# Which of the crystals that contain hafnium has the wanted volume per atom

Using PET-OMat-S in UPET, we calculate the volume per atom of 11 crystals that contain hafnium one by one until we find a volume per atom of 19.7 Å³ within 0.4 Å³.

Below is the mean atomic mass of each candidate, known before the search starts.

```
candidate,mean atomic mass (u)
Zr4HfN5 (I4/mmm),61
Hf3VO8 (Cmmm),60
Zr2HfTiSi4Ge4 (C2),68
Hf2TiMoO8 (P-4m2),52
HfNb (P2_1/m),136
ZrHfTi2Si8 (Amm2),49
MgHfCdGeO6 (R3),48
HfS2 (fluorite),81
HfNbSi (Ima2),100
Hf2WSiO8 (Imm2),58
Hf2Nb3 (Fmmm),127
```

Previous results for crystals that contain hafnium indicate that the volume per atom is mostly larger when the mean atomic mass is higher. That helps us choose among the candidates.

Starting with Hf2TiMoO8, we find a volume per atom of 10.7 Å³. With the value too low, the next choice is Hf2Nb3, which has a higher mean atomic mass of 127 u and gives 19.8 Å³. This is the crystal that meets the target of 19.7 Å³, so the search is complete.